This section follows a search for the pressure that brings the lattice parameter c of LiNiO2 (R-3m) to 13.7223 Å, with a tolerance of 0.0200 Å, based on r2SCAN runs in VASP 6.6.1. Runs are available at 0, 2, 4 and 8 GPa and at no other settings, which means the setting in question can only be one of these.

A first calculation at 0 GPa yields 14.0689 Å. It is known that pressure usually shortens the lattice parameters. With the current value too high, this pointed the search toward 2 GPa, and the run there gave 13.9771 Å. A straight line through the last two runs reaches the target at about 7.6 GPa, so the nearest available setting, 8 GPa, is taken next and gives 13.7329 Å. This satisfies the tolerance, and the search is complete.